Setting biaxial strain in the (110) plane for a target strain normal to the plane in AlPt3 (Cu3Au type)

The question is at which biaxial strain in the (110) plane the strain normal to the plane of AlPt3 (Cu3Au type) reaches -1.335 %, within 0.100 %. Calculations with r2SCAN in GPAW answer it. Only the settings -1.6, -0.8, +0.8 and +1.6 % are available for runs.

At +0.8 % the result is -0.675 %.

The value so far is too high. It is known that a crystal that is stretched in a plane usually gets thinner across it. The next setting is chosen on the side this points to. That setting is +1.6 %. It gives -1.293 %.

The tolerance is met. The search is complete after two runs.